**Looking for the right linear thermal expansion coefficient at 300 K among crystals of two elements**

Goal: find, among 9 crystals of two elements, a crystal with a linear thermal expansion coefficient at 300 K of 44.8 ×10⁻⁶/K, within 1.0 ×10⁻⁶/K. We run PBEsol in Quantum ESPRESSO 7.5 on one candidate at a time. From earlier calculations we already know the shear modulus for every candidate. The table lists them.

```
candidate             shear modulus (GPa)
HfPd2 (I4/mmm)                       43.5
NaLi3 (Fm-3m)                         3.8
Li2Te (antifluorite)                 18.8
Na3As (P6_3/mmc)                     14.0
WP (WC type)                        151.3
Na3P (P6_3/mmc)                      15.2
MgS (rock salt)                      54.9
LiIr (WC type)                       67.0
RuSe2 (Pa-3)                        103.4
```

So to pick the next candidate, we lean on what earlier results show for crystals of two elements: those with a higher shear modulus mostly have a smaller linear thermal expansion coefficient at 300 K.

We begin with Li2Te and get a linear thermal expansion coefficient at 300 K of 23.7 ×10⁻⁶/K.

This is too low. A crystal with a lower shear modulus is next. This is NaLi3, with a shear modulus of 3.8 GPa. It gives 44.1 ×10⁻⁶/K.

This crystal fits, and the search ends after two runs.